### ZrHf2S6 (C2/m): the biaxial strain in the (001) plane required for a given band gap

The question was at which biaxial strain in the (001) plane the band gap of ZrHf2S6 (C2/m) reaches 0.655 eV, within 0.005 eV. It was answered by calculations with LDA in SIESTA. The crystal structures had been relaxed with PBE+D3(BJ) before these calculations were made. The settings at which runs are possible are limited to -1, -0.5, 0, +0.5 and +1 %.

At 0 %, the first run gave 0.609 eV.
Too low a value was obtained, and one run does not show which way to go. A second run at -0.5 % gave 0.582 eV.
A straight line through the last two runs reaches the target at about +0.85 %. The nearest available setting, +1 %, was run next and gave 0.657 eV.
This agrees with the target of 0.655 eV within the tolerance. In total, three runs were made.

Below, each of the runs is listed in the order in which it was done.

```json
[
  {"strain (%)": 0, "band gap (eV)": 0.609},
  {"strain (%)": -0.5, "band gap (eV)": 0.582},
  {"strain (%)": 1, "band gap (eV)": 0.657}
]
```